Target: a minimum direct gap of 7.31 eV for BeSO4 (I-4), within 0.04 eV. The setting to vary is the pressure. All runs use PBEsol in GPAW. Settings are fixed in advance. They are 0, 1.5, 3 and 4.5 GPa, and runs are possible at these only.

The search starts at 0 GPa. The result is 7.25 eV.

The first run used the setting at one end of the range. Its value was too low. Only settings on one side remain. The next run uses 1.5 GPa. It gives 7.43 eV.

The search ends without a match. The results for 0 GPa and 1.5 GPa bracket 7.31 eV. No setting lies between them. Neither is close enough. The best is 0 GPa, which gives 7.25 eV. A line through both results crosses the target near 0.5 GPa.